## Screening crystals of space group Cmcm that contain vanadium for a target density of states near the Fermi level

Question: which of 10 crystals of space group Cmcm that contain vanadium has a density of states near the Fermi level of 1.4 states/eV per atom, within 0.1 states/eV per atom? The density of states near the Fermi level is calculated for one candidate at a time with PBEsol in the unnamed plane-wave code.

Known values of the volume per atom, from earlier calculations, are as follows.

```
candidate	volume per atom (Å³)
NbV2C	11.6
VSi2	12.7
V3Ru	12.9
TiV2C	11.2
V3Mo	13.5
VB	8.9
VC	8.2
V3GeN	11.5
Ti2V	15.4
ZrV2C	12.5
```

Guided by earlier results for crystals of space group Cmcm that contain vanadium, where a larger volume per atom mostly came with a higher density of states near the Fermi level, the search picks candidates accordingly.

Run 1: VSi2, with 0.6 states/eV per atom. That is too low, so a crystal with a larger volume per atom is next: Ti2V, with a volume per atom of 15.4 Å³. It gives 1.4 states/eV per atom. Target of 1.4 states/eV per atom met. This crystal is the one the search was after.